The strain along [0001] under uniaxial stress required for the band gap of SiSnC2 (P6_3mc) to reach 1.189 eV, within a tolerance of 0.004 eV, is located by a series of PBE runs in the unnamed code. Calculations were restricted to -1.5, -1, -0.5 and 0 %.

At 0 %, a value of 1.131 eV is obtained.

The value from the first run at an extreme setting was found to be too low, which left settings on one side only. -1 % was taken next and gave 1.190 eV. The result falls within the tolerance, and the search was terminated at this point.